### Search for a target formation energy among crystals of space group I4_1/amd

Among 8 crystals of space group I4_1/amd, one with a formation energy of -0.402 eV/atom within 0.070 eV/atom is sought. Candidates are calculated one after another using PBE in GPAW 26.7.0.

Already known for all candidates is the mean atomic mass, shown in the table below.

\begin{tabular}{lr}
\hline
candidate & mean atomic mass (u) \\
\hline
ZrHfN2 & 74.4 \\
NaBiS2 & 74.0 \\
NbO2 & 41.6 \\
TaBiO4 & 75.7 \\
CsReO4 & 63.9 \\
CsReS4 & 74.6 \\
MnPbSe2 & 105.0 \\
CsReSe4 & 105.8 \\
\hline
\end{tabular}

Among crystals of space group I4_1/amd, a higher mean atomic mass has in earlier results mostly gone together with a higher formation energy, and the selection follows this relation.

The initial calculation, for TaBiO4, yields -2.071 eV/atom. A result below the target calls for a crystal with a higher mean atomic mass. The next candidate, CsReSe4 (105.8 u), gives -0.430 eV/atom. This crystal is therefore the one sought, and the search ends.